**Crystals that contain scandium with a desired volume per atom**

SevenNet-0 calculations in SevenNet, one candidate at a time, are used to find which of 13 crystals that contain scandium reaches a volume per atom of 15.87 Å³ within 0.40 Å³. For guidance, the mean atomic mass of each candidate is listed:

| candidate | structure | mean atomic mass (u) |
|---|---|---|
| ScAlIn2O4 | P-3m1 | 46 |
| ScRuGe2 | Heusler | 73 |
| ScGaN2 | P4/mmm | 36 |
| Sc6InBiN8 | C2/m | 44 |
| ScAgS2 | P3m1 | 54 |
| ScPtSb | half-Heusler | 121 |
| ScAl2RuO6 | R3 | 30 |
| Sc2GeTe2Se2 | Pmm2 | 82 |
| YScSi2O7 | C2/c | 27 |
| KScHfSnO6 | Pm | 48 |
| ScNbFe4 | F-43m | 60 |
| ScTa2GaO8 | Imm2 | 50 |
| Lu2ScAlO6 | P4/mmm | 52 |

Earlier results show that crystals that contain scandium with a higher mean atomic mass mostly have a larger volume per atom. The selection follows this trend. The calculation begins with ScGaN2 and yields 10.76 Å³. To raise the result, the next candidate has a higher mean atomic mass: ScNbFe4 at 60 u, yielding 13.54 Å³. The linear estimate is a mean atomic mass of about 80 u. Sc2GeTe2Se2, whose mean atomic mass is 82 u, comes nearest and gives 26.84 Å³. A straight line through the last two results puts the target at a mean atomic mass of about 64 u. Of the remaining candidates, ScRuGe2 (73 u) comes nearest and gives 15.81 Å³. The search stops here: this is the crystal sought.